This page records a search for the biaxial strain in the (0001) plane that gives GaAlAs2 (P3m1) a density of 4.321 g/cm³, within 0.020 g/cm³. All runs were made with PBEsol in VASP. Runs can be performed at the following settings only: 0, +1.5, +3 and +4.5 %.

A first run at 0 % gives 4.489 g/cm³.
It is known that stretching a crystal usually lowers its density. With the current value too high, the search was therefore moved to +3 %, which gave 4.283 g/cm³.
Between 0 % and +3 % the target is crossed, so +1.5 % is calculated next, with 4.385 g/cm³ as the result.
Between the neighbouring settings +1.5 % and +3 % the target of 4.321 g/cm³ is crossed, yet neither result falls within the tolerance. The best result, 4.283 g/cm³, was obtained at +3 %. If a straight line is drawn between the two results, 4.321 g/cm³ is reached at about +2.4 %.